At which thickness of a film with (100) faces does the work function of VO2 (P4_2/mnm) come to 5.728 eV, within 0.009 eV? I tried to answer this with PBEsol calculations in VASP 6.6.1. The settings available to me were limited to 4.5, 6.8, 9.1 and 11.3 Å.

I began with 11.3 Å, which gives 5.755 eV. At the edge of the available range, the first setting gives a value above the target. The search is thus restricted to one side. Setting 6.8 Å is tried next and yields 5.702 eV. The target lies between the results at 6.8 Å and 11.3 Å, so I tried 9.1 Å, which lies between them. It gives 5.732 eV. Since this is within the tolerance, there was no need for another run.